For ScS (rock salt), the question is which pressure gives a linear thermal expansion coefficient at 300 K of 8.9 ×10⁻⁶/K within 0.2 ×10⁻⁶/K. Each run is a PBEsol calculation in VASP 6.6.1. Calculations are available only at 0, 2.5, 5 and 7.5 GPa.

The search begins at 0 GPa with a result of 12.2 ×10⁻⁶/K.

Because the first run, at the end of the range, gave too high a value, all remaining candidates lie on one side. The next is 5 GPa, with a result of 9.8 ×10⁻⁶/K.

The last two results, joined by a straight line, point to about 6.9 GPa. At 7.5 GPa, the nearest setting, the result is 8.9 ×10⁻⁶/K.

This satisfies the tolerance. No more settings are tried.